Using EAM in LAMMPS, I went through 14 films with (10-10) faces one at a time to find one with a surface energy of 1.594 J/m², allowing 0.080 J/m². For each candidate, the mean nearest-neighbour distance from earlier calculations is shown in the table.

```
candidate     crystal structure    film  mean nearest-neighbour distance (Å)
Cu5W(10-10)              P6_322   7.8 Å                                2.491
ZrTi2(10-10)             P6/mmm   8.1 Å                                2.814
Al(10-10)                   hcp  12.4 Å                                2.739
Mg(10-10)                   hcp  16.5 Å                                3.152
Ag(10-10)                   hcp  14.9 Å                                2.868
Cu(10-10)              P6_3/mmc   8.9 Å                                2.523
CoPt(10-10)                R-3m   5.4 Å                                2.533
MgAl(10-10)                R-3m   4.4 Å                                2.886
FeNi(10-10)                R-3m   5.1 Å                                2.463
Ru(10-10)                   hcp   7.1 Å                                2.649
AlAg(10-10)                R-3m   5.1 Å                                2.739
ZrAl2(10-10)           P6_3/mmc   9.1 Å                                2.783
TaCo2(10-10)           P6_3/mmc   4.1 Å                                2.456
CoAg(10-10)                R-3m   5.4 Å                                2.554
```

I relied on a trend seen in earlier results for films with (10-10) faces: a larger mean nearest-neighbour distance mostly came with a lower surface energy.

1. I started with FeNi(10-10), which gave 1.833 J/m².
2. Since the value was too high, I went for Cu(10-10), with a larger mean nearest-neighbour distance of 2.523 Å. It came out at 1.581 J/m².

Since that was close enough to 1.594 J/m², this crystal was the one sought.